Among 9 crystals that contain oxygen, a crystal with a band gap of 2.33 eV, within 0.20 eV, was sought. The band gap was calculated for one candidate at a time with PBE in ABINIT 10.8.3. The calculations used crystal structures that had been relaxed with PBEsol. The following table lists the known mean atomic mass of each candidate.

| candidate | mean atomic mass (u) |
|---|---|
| Y3AlO6 (R3) | 39.0 |
| WO2 (rutile) | 71.9 |
| Na3BrO (Pm-3m) | 33.0 |
| SiO2 (C2/c) | 20.0 |
| ZrHfPb2O6 (R3m) | 78.0 |
| SiGe2SnO8 (P1) | 35.0 |
| GaInO3 (R3c) | 46.5 |
| NbCuO3 (R-3c) | 40.9 |
| Si3CO8 (C2) | 18.7 |

Earlier results for crystals that contain oxygen show that those with a higher mean atomic mass mostly have a smaller band gap. This trend guided the choice of candidates.

1. The search starts with Si3CO8, which gives 5.98 eV.
2. This is above the target, so a crystal with a higher mean atomic mass was chosen next: NbCuO3, whose mean atomic mass is 40.9 u. It gives 0.35 eV.
3. The linear estimate from the last two results is a mean atomic mass of about 33.1 u. The closest remaining candidate is Na3BrO, with 33.0 u, and it yields 1.99 eV.
4. Too low. Moving to a lower mean atomic mass, the next candidate is SiO2 (20.0 u), which yields 5.66 eV.

The search was stopped after four runs. According to the results so far and the rule used to select candidates, the sought crystal should have a mean atomic mass in the range 20.0 u to 33.0 u. No untried candidate lies in this range, and the closest value obtained was 1.99 eV, for Na3BrO.